The aim is to find the biaxial strain in the (100) plane at which the density of MgTiGeO5 (Amm2) reaches 3.98 g/cm³, within 0.01 g/cm³. Calculations with PBEsol in the unnamed plane-wave code answer this. The calculations are available only at the following settings: 0, +1.5, +3 and +4.5 %.

Starting at 0 %, the calculation returns 4.22 g/cm³. It is known that stretching a crystal usually lowers its density. With the current value too high, this fixes the side on which the next setting lies. The run at +1.5 % gave 4.14 g/cm³. The last two runs suggest, by a linear estimate, a setting of about +4.5 %. The closest available one is +4.5 %. It gives 3.98 g/cm³. The target of 3.98 g/cm³ is met at +4.5 %, where the result is 3.98 g/cm³.

The runs described above are summarised below in chronological order.

| strain (%) | density (g/cm³) |
|---|---|
| 0 | 4.22 |
| 1.5 | 4.14 |
| 4.5 | 3.98 |